Which of 12 crystals that contain lead has an effective hole mass of 0.456 mₑ, within 0.030 mₑ? We calculate the effective hole mass one candidate at a time with LDA in SIESTA 5.4.2. All calculations start from structures relaxed with PBE.

Below is the band gap of each candidate, as found in earlier calculations.

| candidate | structure | band gap (eV) |
|---|---|---|
| SrAg4PbO4 | C2 | 1.778 |
| Pb8Te3Se4S | P3m1 | 0.919 |
| Rb2SrPbBr6 | P2_1/c | 2.505 |
| Cs2GePbI6 | P4/mmm | 0.824 |
| ZrHfPb2S6 | Pmm2 | 0.957 |
| Mg2Pb2TeSe3 | P3m1 | 1.456 |
| HgSnPb4S6 | P-3m1 | 0.373 |
| HfPbO3 | Cm | 1.529 |
| TaPb2BiO6 | Fm-3m | 0.739 |
| HgSnPb4Se6 | P-3m1 | 0.323 |
| TaNbAl2Pb4O12 | I4/mmm | 1.085 |
| MnPbS2 | C2/m | 0.407 |

For crystals that contain lead, earlier calculations suggest that the band gap and the effective hole mass tend to rise together: a larger band gap mostly means a larger effective hole mass. That guides which candidate to try. The search begins with Cs2GePbI6. Its effective hole mass is 0.105 mₑ. Too low a value calls for a larger band gap. The candidate Mg2Pb2TeSe3, with 1.456 eV, is calculated next and gives 0.959 mₑ. A straight line through the last two results puts the target at a band gap of about 1.084 eV. Of the candidates left, TaNbAl2Pb4O12 comes nearest (1.085 eV), and it gives 0.476 mₑ. That matches the target of 0.456 mₑ, and the search ends after three runs.